### Target density of states near the Fermi level for NbN (NiAs type): search over share of N replaced by P

The aim is to find the share of N replaced by P at which the density of states near the Fermi level of NbN (NiAs type) reaches 0.27 states/eV per atom, within 0.01 states/eV per atom. This is determined by calculations with PBE in SIESTA. Calculations are available only at the following settings: 0, 5.56, 12.5 and 25 %.

The search starts at 25 %, with a result of 0.40 states/eV per atom. The first run used the extreme setting at one end of the available range, and its value was already too high. Only settings on one side of it could therefore bring the value down, and the next run used 5.56 %, which gave 0.25 states/eV per atom. Since the results at 5.56 % and 25 % bracket the target, a run is made at 12.5 %, which lies between them. It gives 0.28 states/eV per atom. The result agrees with the target of 0.27 states/eV per atom within the tolerance, so no further runs were made.